Among 9 crystals of space group P-43m, we seek a minimum direct gap of 3.606 eV, within 0.090 eV. Each trial is one G0W0@PBE calculation in VASP. Structures: relaxed with PBE before the calculations reported here.

Each candidate's mean atomic mass is available from the start:

```
candidate    mean atomic mass (u)
Si3As4                         55
Mg4TiN4                        22
Zr4Co4BiSb3                    98
Al4AsP3                        34
Li3SbS4                        34
SrLi3GaTe4                     77
SiSn3C4                        54
SiC7                           14
Mg4HfN4                        37
```

Earlier results for crystals of space group P-43m show mean atomic mass and minimum direct gap mostly moving in opposite directions: a higher mean atomic mass, a smaller minimum direct gap. The next candidate is chosen accordingly.

1. Candidate 1 is Li3SbS4, which gives 4.940 eV.
2. The result is above the target, so we move to a higher mean atomic mass and take Si3As4, at 55 u. Result: 0.848 eV.
3. By a straight line through the last two points, the target needs a mean atomic mass near 41 u. Mg4HfN4, with 37 u, is closest among the rest and yields 3.578 eV.

This is the one looked for. It agrees with 3.606 eV within the tolerance.